Among 14 crystals that contain hafnium, which one has a bulk modulus of 194.3 GPa, within 4.0 GPa? We calculate the bulk modulus one candidate at a time with PET-OMAD-S in UPET.

Each candidate's formation energy is already known from earlier calculations, and the table below lists them:

| candidate | structure | formation energy (eV/atom) |
|---|---|---|
| Hf3Si3N8 | P31c | -1.307 |
| Hf2Ti2CN3 | R3m | -1.711 |
| Hf2TaNbC4 | I4/mmm | -0.867 |
| ZrHf5N6 | C2/m | -1.948 |
| HfAl3B8 | P6/mmm | -0.251 |
| HfTi2V3N6 | C2/m | -1.546 |
| Hf2TiMoN4 | R3m | -1.509 |
| HfTa2Si3C6 | P3m1 | -0.006 |
| Hf8C3N3 | C2/m | -1.302 |
| HfNbSiC | R3m | -0.669 |
| Hf3Sn3N8 | P-6 | -0.676 |
| ZrHfTa2W2 | Pmma | -0.055 |
| ZrHf4N5 | Immm | -1.947 |
| Hf3Ti2MoN6 | C2/m | -1.664 |

What guides the choice is a trend in earlier results for crystals that contain hafnium: where the formation energy is higher, the bulk modulus is mostly lower.

The first candidate is Hf8C3N3, with a bulk modulus of 204.5 GPa. The result is too high, so a crystal with a higher formation energy comes next: Hf2TaNbC4, with a formation energy of -0.867 eV/atom. It gives 260.2 GPa. The result for Hf2TaNbC4 moved away from the target, against the rule of thumb, so the formation energy isn't the whole story. Still, the search goes on. We're above the target, so we pick ZrHfTa2W2, whose formation energy of -0.055 eV/atom is higher. That gives 173.8 GPa. The linear estimate from the last two results is a formation energy of about -0.248 eV/atom. Of those left, HfAl3B8 is nearest, with -0.251 eV/atom, and it comes out at 192.4 GPa. So this is the crystal we were looking for.